### Finding the right biaxial strain in the (0001) plane for a chosen volume per atom in GeSnSe3S (P3m1)

The goal is a volume per atom of 23.45 Å³ for GeSnSe3S (P3m1), give or take 0.04 Å³. The question is what biaxial strain in the (0001) plane gets there. We use r2SCAN+D3(BJ) calculations in GPAW to find out. Runs were possible at a fixed set of settings only. These were -2.4, -1.6, -0.8 and 0 %.

The first run is at 0 %. It gives 23.67 Å³. The current value is too high. Here the physics helps, since stretching a crystal usually gives it more volume. The next setting is therefore -0.8 %. It gives 23.43 Å³. The value is within the tolerance. No further runs are needed.